I look for the biaxial strain in the (001) plane that gives Nb2W2Mo (C2/m) a volume per atom of 16.020 Å³, within 0.020 Å³. Method: PBEsol, run in SIESTA 5.4.2. The available settings are -3, -2, -1 and 0 %, and nothing in between.

First run, at 0 %: 16.282 Å³. So far the result is too high. I know that stretching a crystal usually gives it more volume. That points to −2 %, and there I got 16.024 Å³. This result is within the tolerance, so no further runs are needed.